For ZrTiO4 (Cm), we want a volume per atom of 13.39 Å³ (within 0.01 Å³) and ask which strain along [010] under uniaxial stress gives it. Calculations with PBEsol in VASP 6.6.1 were used to find out. Our choice was restricted to the settings we could actually run, which were -1.6, -0.8, 0, +0.8 and +1.6 %.

We started at 0 % and got 13.35 Å³.
So far the value is too low. We know that stretching a crystal usually gives it more volume, so the next step was +0.8 %, which gave 13.39 Å³.
We stopped here, since this result is within the tolerance. In total the search took two runs.